### Which of the crystals of three elements reaches the wanted heat capacity at 300 K

This search goes through 12 crystals of three elements to find a heat capacity at 300 K of 25.8 J/(K·mol of atoms), within 0.2 J/(K·mol of atoms). One candidate is calculated at a time, using PBEsol in VASP 6.6.1. Known values of the mean nearest-neighbour distance, from earlier calculations, are listed for each candidate below.

\begin{tabular}{lr}
\hline
candidate & mean nearest-neighbour distance (Å) \\
\hline
Na4HF3 (Pm-3m) & 2.329 \\
MgCd3Te4 (Cm) & 2.800 \\
Y3In2Ag (P-3m1) & 3.141 \\
LuVO4 (I4\_1/amd) & 1.793 \\
Y2CdHg (P4/mmm) & 3.183 \\
Ga3As2N (I-4m2) & 2.243 \\
NaReO4 (I4\_1/a) & 1.875 \\
ScPdSb (half-Heusler) & 2.725 \\
Sc2SeS (P4/mmm) & 2.641 \\
CaPb3F8 (Pm-3m) & 2.438 \\
ZrCdAg2 (Heusler) & 2.883 \\
AgInTe2 (I-42d) & 2.762 \\
\hline
\end{tabular}

Previous results for crystals of three elements suggest a link: a larger mean nearest-neighbour distance mostly comes with a higher heat capacity at 300 K. The choice of candidates follows this.

The first candidate is CaPb3F8. Its heat capacity at 300 K comes out as 24.3 J/(K·mol of atoms). The value lies below the target, so the next candidate needs a larger mean nearest-neighbour distance. ScPdSb, with 2.725 Å, gives 23.9 J/(K·mol of atoms). The rule of thumb fails for ScPdSb, whose result moved away from the target. The mean nearest-neighbour distance is only part of the picture. The search goes on. Since the value is too low, Y3In2Ag is chosen next for its larger mean nearest-neighbour distance, 3.141 Å. It gives 25.4 J/(K·mol of atoms). The result is below the target. A crystal with a larger mean nearest-neighbour distance is next, Y2CdHg at 3.183 Å, and it gives 25.7 J/(K·mol of atoms). The result meets the target value 25.8 J/(K·mol of atoms). This crystal is the one sought, found after four runs.